The aim is to find the pressure at which the static permittivity of MgF2 (Pa-3) comes to 10.42, within 0.20, using PBEsol calculations in VASP. The accessible settings are limited to 0, 5, 10 and 20 GPa, and no intermediate values can be run.

Starting at 0 GPa, the result is 9.56. Because the opening run used the extreme setting and fell short of the target, the remaining options all lie on one side of it. Next in line is 5 GPa, with a result of 9.90. A straight line through the last two runs reaches the target at about 12.6 GPa. The nearest available setting is 10 GPa, which gives 10.53. The search is complete, since this value is within the tolerance.